Substitution energy as a selection criterion for chlorine-doped crystals

This section describes a search among 14 chlorine-doped crystals for one whose substitution energy equals 3.6 eV, within 0.2 eV. Each candidate is calculated individually with MACE-MPA-0 in MACE. Values of the change in volume per atom from earlier calculations are available for each candidate and are shown in the table below.

```
candidate,crystal structure,defect,change in volume (%)
CuO,wurtzite,"Cl-doped, cell of 36 atoms",2.8
MgCdTe2,P3m1,"Cl-doped, cell of 36 atoms",-0.4
NiS2,Pa-3,"Cl-doped, cell of 24 atoms",0.7
Nb2CN,Imm2,"Cl-doped, cell of 32 atoms",2.9
AlGaO3,R3,"Cl-doped, cell of 40 atoms",3.6
Cd4Te3Se,Pmm2,"Cl-doped, cell of 32 atoms",0.9
Cd2SeS,P-4m2,"Cl-doped, +3% biaxial strain in the (001) plane, cell of 32 atoms",0.8
Be3Cd2TeS4,R3m,"Cl-doped, cell of 30 atoms",1.7
ZrHf5N6,P2/m,"Cl-doped, cell of 24 atoms",3.4
YB2,P6/mmm,"Cl-doped, −1% biaxial strain in the (0001) plane, cell of 24 atoms",2.0
Zn3Al2S6,R3,"Cl-doped, cell of 33 atoms",0.1
In2Cu2SeS3,C2,"Cl-doped, cell of 32 atoms",1.7
ZnAlNO,Pmc2_1,"Cl-doped, cell of 32 atoms",4.2
HfSO,P2_13,"Cl-doped, cell of 24 atoms",0.2
```

Previous calculations on chlorine-doped crystals show a tendency for the substitution energy to be higher when the change in volume per atom is larger. This tendency informs the choice of the next candidate.

Starting with Cl-doped NiS2, the result obtained is 0.1 eV. This is too low, so a crystal with a larger change in volume per atom is chosen next: Cl-doped AlGaO3, with a change in volume per atom of 3.6 %. It gives 3.4 eV. This is the crystal that was sought, and the search concludes here.